# Finding the biaxial strain in the (001) plane at which CsCaF3 (cubic perovskite) reaches a target in-plane stress

Calculations with PBEsol in Quantum ESPRESSO are used to determine the biaxial strain in the (001) plane at which the in-plane stress of CsCaF3 (cubic perovskite) equals 1.127 GPa, within a tolerance of 0.200 GPa. Calculations can be carried out only at the following settings: -2, -1, +1 and +2 %.

At -1 %, the calculation yields -1.295 GPa. The value obtained so far is too low. Since more stretching needs more tensile stress, the next run uses +2 %, which gives 2.164 GPa. A linear estimate from the last two runs places the target near +1.1 %. We therefore run at +1 %, the closest setting available, and obtain 1.146 GPa. This result lies within the tolerance of the target, and the search ends here.